Selecting crystals that contain sulfur by minimum direct gap

This entry searches 16 crystals that contain sulfur for a minimum direct gap of 1.53 eV within 0.10 eV. Each candidate is calculated in turn with PBE in FLEUR. Structures used here come from an earlier relaxation with PBEsol. For every candidate the mean atomic mass is available beforehand:

```
candidate,structure,mean atomic mass (u)
Na2Mg2CS,P4mm,23
K2BaS2,P-3m1,56
Zn4TeSeS2,P3m1,67
Cd2SeS,R3m,84
Zn3CdSeS3,P3m1,60
Pb4SeS3,R-3m,125
Mg4Se3S,P-43m,46
BaSnS3,P6_3/mmc,70
ZnHgS2,P3m1,83
MgCdS2,P4/mmm,50
Zn6BeHgS8,P3m1,54
GePb2Te2S,P3m1,129
NaLiZnS2,I-4m2,32
LiGaS2,P3m1,35
HgPb2SeS2,P3m1,126
Zn3Cd2Se2S3,R3m,68
```

Earlier results for crystals that contain sulfur show that those with a higher mean atomic mass mostly have a smaller minimum direct gap. This trend guides the choice of candidates, and it applies only to crystals that contain sulfur.

BaSnS3 comes first and gives 0.53 eV. This is too low, so a crystal with a lower mean atomic mass is next: NaLiZnS2, with 32 u. It gives 2.18 eV. Drawing a straight line through the last two results gives a mean atomic mass near 47 u. Mg4Se3S, with 46 u, is the closest left and gives 2.76 eV. Contrary to the rule of thumb, Mg4Se3S moves the result away from the target, which shows that the mean atomic mass is not the only factor. The search continues. The next candidate, Zn3Cd2Se2S3, has a higher mean atomic mass of 68 u and gives 0.87 eV. Linear estimate: a mean atomic mass of about 60 u. The nearest remaining candidate, Zn3CdSeS3 (60 u), gives 1.48 eV. This crystal is the one that was looked for. No further candidates are checked.